This section determines the pressure at which the lattice parameter a of AlRh (CsCl type) reaches 2.9622 Å, within 0.0010 Å. The question is answered by calculations with PET-OMAD-S in UPET. For this purpose, computations are limited to the values 0, 1.5, 3 and 6 GPa.

A first calculation is carried out at 0 GPa and returns 2.9697 Å. The result so far is too high. The relation that pressure usually shortens the lattice parameters determines the side on which the search continues, and the calculation at 1.5 GPa yields 2.9620 Å. This agrees with the target within the tolerance, so no further calculation is required. An interpolation between the runs indicates that exactly 2.9622 Å corresponds to about 1.46 GPa.